Finding the pressure for a target lattice parameter a in GeSnS2O2 (Cmmm)

Calculations with revPBE+D3(BJ) in CP2K are used to find a suitable pressure for GeSnS2O2 (Cmmm). The target is a lattice parameter a of 6.522 Å. The tolerance is 0.020 Å. The available settings are limited to 0, 4, 8, 12 and 16 GPa.

The search starts at 0 GPa. The result is 6.574 Å.

The current value is too high. It is known that pressure usually shortens the lattice parameters. The search therefore moves to 4 GPa, which gives 6.489 Å. The target of 6.522 Å lies between the results for 0 GPa and 4 GPa. These two settings are neighbours in the available range. Neither result is within the tolerance. The closest is 4 GPa, with 6.489 Å. A straight line between the two results reaches the target at about 2.4 GPa.